We look for the share of Ga replaced by Al that brings the Debye temperature of GaN (zinc blende) to 693 K, allowing a tolerance of 20 K. The calculations use r2SCAN in VASP 6.6.1. Since calculations could be done at 0, 25, 50, 75 and 100 % only, the question must be answered among these values.

The first run, at 0 %, gives 627 K. The first run used a setting at the end of the available range, and its result was too low. Only settings on one side therefore remain, and the next to try is 25 %, which gives 683 K. This lies within the tolerance, so 693 K counts as reached after two runs in total.